Matching a wanted net spin moment per atom within crystals of space group Cmmm

This part records a search among 10 crystals of space group Cmmm for a net spin moment per atom of 1.017 μB, within 0.060 μB. Each candidate was calculated on its own with TPSS in VASP 6.6.1. The geometries were relaxed with PBEsol in a separate step before I ran these calculations.

Here are the candidates with their density of states near the Fermi level, as found in earlier calculations:

| candidate | DOS within 0.2 eV of the Fermi level (states/eV per atom) |
|---|---|
| Fe2CoCu | 0.742 |
| MnAu3 | 0.419 |
| ZrFeH2 | 0.587 |
| MnCu3 | 0.457 |
| Fe2CoPt | 0.886 |
| VFeO4 | 0.522 |
| CrRhS2O2 | 0.492 |
| Fe2CoNi | 0.857 |
| MoTeO4 | 0.248 |
| Fe2CoPd | 0.816 |

In my earlier results for crystals of space group Cmmm, those with a higher density of states near the Fermi level mostly also have a larger net spin moment per atom. I used this to guide the choice, but only within crystals of space group Cmmm.

The first candidate was Fe2CoNi. Its net spin moment per atom came out as 1.833 μB. The value lies above the target, so I went on to ZrFeH2, whose density of states near the Fermi level is lower (0.587 states/eV per atom). It gave 0.229 μB. A straight line through the last two results puts the target at a density of states near the Fermi level of about 0.720 states/eV per atom. Of the candidates left, Fe2CoCu comes nearest with 0.742 states/eV per atom, and it gave 1.642 μB. After three runs, I stopped the search without a match. Judging from the results so far and the rule that guided the search, the wanted crystal should have a density of states near the Fermi level between 0.587 states/eV per atom and 0.742 states/eV per atom, but none of the untried candidates lies in that range. The closest result was that of Fe2CoCu, at 1.642 μB.